Among 15 crystals of space group Cm, one with a minimum direct gap of 0.959 eV, within 0.050 eV, is to be found. Candidates are calculated one at a time with LDA in GPAW. The crystal structures had been relaxed with a different method, PBE+D3(BJ), before these calculations. Listed below is the mean atomic mass of each candidate, known beforehand.

```
candidate     mean atomic mass (u)
Bi2Sb2Te4SeS                 128.3
Zr2Hf2Se3S5                   78.1
Bi5SbTe5Se4                  141.4
W4TeSe7                      118.0
Al2TeSe                       65.1
In6Se5S                       93.0
W3MoSe2S6                     83.1
GaInSe2                       85.6
W2MoSe3S3                     88.5
ScSbTe2Se                    100.2
Sn5Se7S3                      82.8
Al6Se5S                       49.1
Hf4Se3S5                      92.6
Bi2Sb2Te3Se3                 128.1
Ga6Se5S                       70.4
```

Among crystals of space group Cm, a higher mean atomic mass has mostly gone with a smaller minimum direct gap in earlier results. The choice is guided by this. For ScSbTe2Se, taken first, the minimum direct gap is 0.518 eV. The result is too low, so a crystal with a lower mean atomic mass is taken next: Zr2Hf2Se3S5, with 78.1 u. It gives 0.307 eV. Against the rule of thumb, Zr2Hf2Se3S5 moved the result away from the target. Clearly the mean atomic mass is not the only factor, and the search goes on. To bring the result up, Al6Se5S is calculated next, with a lower mean atomic mass of 49.1 u. It gives 1.504 eV. A straight line through the last two results puts the target at a mean atomic mass of about 62.3 u. Of those left, Al2TeSe comes nearest (65.1 u) and gives 0.988 eV. With this, a crystal matching the target of 0.959 eV is identified. The search ends here.